# Screening point defects in crystals that contain magnesium for a chosen value of defect formation energy

This entry records a search among 11 point defects in crystals that contain magnesium for a defect formation energy of 9.0 eV, within 0.4 eV. I run PET-OMat-S+D3(BJ) in UPET for one candidate at a time.

The outward shift of the neighbours of each candidate is known from earlier calculations:

| candidate | crystal structure | defect | mean outward shift of neighbours (Å) |
|---|---|---|---|
| MgHfTa2O8 | P2 | Ta vacancy (site 1 of 2), cell of 23 atoms | 0.19 |
| Mg2GeSnO6 | R3 | Mg vacancy (site 1 of 2), cell of 39 atoms | 0.10 |
| MgScGaO4 | R3m | Sc vacancy, cell of 27 atoms | 0.25 |
| Mg2HfGeO6 | R3 | Ge vacancy, cell of 39 atoms | 0.26 |
| Ca2Mg4Bi3As | P3m1 | Mg-on-Ca antisite (6-fold site), cell of 30 atoms | -0.10 |
| Mg2ZnCdO4 | Cm | Zn vacancy, cell of 31 atoms | 0.22 |
| Mg3TeSeS | P3m1 | Te vacancy, cell of 53 atoms | -0.36 |
| CaMg2I6 | – | Mg vacancy, sheet, cell of 26 atoms | -0.10 |
| Mg2ZnO3 | P-3m1 | Zn vacancy, +3% biaxial strain in the (0001) plane, cell of 23 atoms | 0.10 |
| MgZn2S3 | R3m | S vacancy (next to 1 Mg and 3 Zn), cell of 23 atoms | -0.17 |
| MgScSe2I | I-4m2 | I vacancy, cell of 24 atoms | 0.28 |

Earlier results for point defects in crystals that contain magnesium show that those with a larger outward shift of the neighbours mostly have a higher defect formation energy. I use this to guide the choice. For the Mg-on-Ca antisite in Ca2Mg4Bi3As, the first candidate, I get 1.9 eV. Too low, so I move to a larger outward shift of the neighbours and pick the Ta vacancy in MgHfTa2O8 (0.19 Å). The result is 17.9 eV. That is too high, so I take a crystal with a smaller outward shift of the neighbours: the Mg vacancy in Mg2GeSnO6, with 0.10 Å. It gives 8.9 eV. So this is the one, found after three runs.